A crystal with the wanted longitudinal speed of sound among crystals of four elements

This search covers 15 crystals of four elements. The aim is a longitudinal speed of sound of 3.4 km/s, within 0.1 km/s, calculated with Stillinger-Weber in LAMMPS, one crystal after another.

The table lists the volume per atom of every candidate, taken from earlier calculations.

| candidate | structure | volume per atom (Å³) |
|---|---|---|
| Cd2HgSeS2 | Imm2 | 25.9 |
| Hg4TeSe2S | Pm | 28.6 |
| Zn3Cd2SeS4 | Cm | 22.4 |
| Zn5TeSeS3 | Imm2 | 22.3 |
| ZnCd2Te2Se | P3m1 | 29.8 |
| CdHgTeS | P3m1 | 29.0 |
| Hg4TeSeS2 | Amm2 | 27.8 |
| ZnCd2SeS2 | P3m1 | 24.0 |
| ZnHgTeS | P-4m2 | 26.4 |
| Zn6TeSe2S3 | P3m1 | 22.5 |
| Cd2HgSeS2 | Cm | 25.9 |
| Cd8Te3Se4S | P3m1 | 29.5 |
| Hg5Te2Se2S | Imm2 | 29.6 |
| Zn2Cd2HgTe5 | Cm | 31.6 |
| Zn2Cd3Te3S2 | R3m | 27.5 |

Earlier results for crystals of four elements show that those with a larger volume per atom mostly have a lower longitudinal speed of sound. This guides the choice of candidates.

1. ZnCd2Te2Se goes first, with a longitudinal speed of sound of 3.8 km/s.
2. Too high. We pick Zn2Cd2HgTe5 with a larger volume per atom of 31.6 Å³ and obtain 3.4 km/s.

That matches 3.4 km/s, and the search ends with this crystal after two runs.